### Search among crystals that contain sulfur for a target minimum direct gap

Which of 17 crystals that contain sulfur reaches a minimum direct gap of 5.4 eV? A deviation of up to 0.1 eV is accepted. The candidates are calculated one after the other, using MS2 in GPAW. Before these calculations, all structures were relaxed with r2SCAN.

Known mean atomic masses of the candidates:

\begin{tabular}{lrr}
\hline
candidate & structure & mean atomic mass (u) \\
\hline
LiInS2 & I4\_1/amd & 46.5 \\
AgBiS2 & R-3m & 95.2 \\
VCu3SeS3 & R3m & 52.1 \\
KInP2S7 & C2 & 40.0 \\
LuAlGa2S6 & R3 & 53.4 \\
Mg3TeSeS & P3m1 & 51.9 \\
Ba2Li2CS & P-6m2 & 55.4 \\
InTlS2 & I4/mcm & 95.8 \\
ZnAg2SnS4 & I-42m & 66.0 \\
Rb4TeS & R-3m & 83.6 \\
Mg4Se3S & P3m1 & 45.8 \\
LiBiS2 & R-3m & 70.0 \\
ZrTiSn2S8 & C2/m & 52.7 \\
KPH2SO3 & Cm & 19.0 \\
Cd2TeS & Cm & 96.1 \\
Mg5Hg3SeS7 & P3m1 & 64.2 \\
GaAgTeS & I2\_12\_12\_1 & 84.3 \\
\hline
\end{tabular}

Earlier results for crystals that contain sulfur show a trend. Those with a higher mean atomic mass mostly have a smaller minimum direct gap. This guides the choice of candidates. The first calculation is for ZnAg2SnS4. The result is 0.5 eV. The result falls short. The search moves to a lower mean atomic mass. The candidate is KPH2SO3, at 19.0 u. The result is 5.4 eV. This crystal matches the target of 5.4 eV. The search is complete after two runs.